Calculations with MACE-MPA-0+D3(BJ) in MACE 0.3.16 were run to find the strain along [100] under uniaxial stress that brings the volume per atom of LaLuO3 (C2/m) to 14.445 Å³, within 0.006 Å³. At present, runs can be set up at -1, 0, +1 and +2 % only.

At −1 %, the first run gives 14.406 Å³.

Because stretching a crystal usually gives it more volume, a value that is too low calls for a move toward +1 %. The run there gives 14.488 Å³.

From a linear estimate through the last two runs, the target lies at about 0.0 %. The closest setting, 0 %, gives 14.448 Å³.

This lies within the tolerance, and the search ends here.

All runs described above are listed below in the order in which they were made.

| strain (%) | volume per atom (Å³) |
|---|---|
| −1 | 14.406 |
| 1 | 14.488 |
| 0 | 14.448 |